To find a crystal with a refractive index of 2.04, within 0.03, candidates from a set of 14 crystals that contain oxygen are calculated one by one. The calculations use PBE in the unnamed code. The calculations use structures that had first been relaxed with PBEsol.

The following table collects the minimum direct gap of the candidates, as found in earlier calculations.

| candidate | structure | minimum direct gap (eV) |
|---|---|---|
| Ag2SO4 | Fddd | 1.486 |
| MgGeO3 | R-3 | 4.140 |
| La2O3 | P-3m1 | 3.961 |
| Li2PNO2 | Cmc2_1 | 5.926 |
| Na2CO3 | C2/m | 4.141 |
| ZrO2 | I4_1/amd | 4.179 |
| HfO2 | I4_1/amd | 4.743 |
| TiO2 | I4_1/amd | 2.479 |
| TiSi2O6 | C2 | 4.365 |
| Na2SO4 | Fddd | 5.231 |
| MgSnO3 | R-3 | 3.006 |
| SnO2 | I4_1/amd | 1.955 |
| Na6S5O | P31m | 1.309 |
| Li2SO4 | Fddd | 6.300 |

Within crystals that contain oxygen, previous results show an opposite trend between the two properties: as the minimum direct gap increases, the refractive index mostly decreases. The next candidate is chosen with this in mind.

MgGeO3 is calculated first, with a result of 1.90. Too low, so the next choice is MgSnO3, whose minimum direct gap is smaller (3.006 eV). The result is 1.97. Drawing a straight line through the last two points gives a minimum direct gap of roughly 1.872 eV for the target, and the nearest remaining candidate, SnO2 (1.955 eV), yields 2.05. The search stops here, since this crystal is the one that was looked for.